## A target elastic constant C33 sought within crystals of three elements

This entry records the search for a crystal, among 11 crystals of three elements, with an elastic constant C33 of 81.13 GPa, within 20.00 GPa. The elastic constant C33 is calculated with PBEsol in the unnamed plane-wave code, one candidate at a time. Earlier calculations provide the mean nearest-neighbour distance for every candidate, as given in the following table.

```
candidate          mean nearest-neighbour distance (Å)
LaAuSb2 (P4/nmm)                                  3.01
Zr3HfN4 (P4/mmm)                                  2.26
BaNbS3 (P6_3/mmc)                                 2.66
Ga7Sb3As4 (R3m)                                   2.50
ZnGeP2 (I-42d)                                    2.34
Ti4NbRu5 (P4/m)                                   2.64
Al3CoCu (P3m1)                                    2.41
Sc2GaC2 (I4/mmm)                                  2.03
Si3Ge2Sn3 (R3m)                                   2.51
Ba2ClF3 (R3m)                                     2.64
LuTaN2 (P6_3/mmc)                                 2.23
```

Previous results for crystals of three elements suggest that the elastic constant C33 is mostly lower when the mean nearest-neighbour distance is larger, and the candidates are chosen accordingly.

The initial calculation, for Ti4NbRu5, returns 434.58 GPa.

Too high, so LaAuSb2 is tried next, with a larger mean nearest-neighbour distance of 3.01 Å. Its result is 90.45 GPa.

This crystal therefore meets the target of 81.13 GPa within the tolerance and is the one sought.